### Searching among crystals of space group Pmn2_1 for a crystal with a chosen density

Calculations at the LDA level in VASP 6.6.1 are used here to find, one by one, which of 16 crystals of space group Pmn2_1 has a density of 9.66 g/cm³, within 0.20 g/cm³. Below, each candidate is listed with its known mean atomic mass.

| candidate | mean atomic mass (u) |
|---|---|
| InNi2Sb | 88 |
| In2AsP | 84 |
| GaInN2 | 53 |
| NiIrSiGe | 88 |
| GaInAs2 | 84 |
| NiPtSi2 | 77 |
| GePbO4 | 57 |
| Al2AsN | 36 |
| PtIrGe2 | 133 |
| TiGeO4 | 31 |
| NiRuSi2 | 54 |
| PdPtSiGe | 101 |
| NbVO4 | 35 |
| CoPtSiGe | 89 |
| Pd2GePb | 123 |
| TiWO5 | 45 |

For crystals of space group Pmn2_1, earlier results indicate that density is mostly higher where mean atomic mass is higher. The search uses this to pick candidates.

1. For the first candidate, NiRuSi2, the density comes out at 7.19 g/cm³.
2. Too low. Next is NiPtSi2, whose mean atomic mass of 77 u is higher, with a result of 9.70 g/cm³.

With this result the crystal that was looked for has been found.